Which number of layers brings the minimum direct gap of CdI2 (P-3m1) to 2.30 eV, give or take 0.01 eV? The answer comes from PBEsol calculations in VASP. Before these calculations, the crystal structures had been relaxed with PBE+D3(BJ). Results are available for 1, 2, 3 and 4 layers, and nowhere in between.

A first calculation at 1 layer yields 2.60 eV. Starting from an end of the range produced a value that was too high, so all remaining candidates lie on one side. Next in line is 3 layers, with a result of 2.30 eV. Since this lies within the tolerance of the target, no further runs are needed.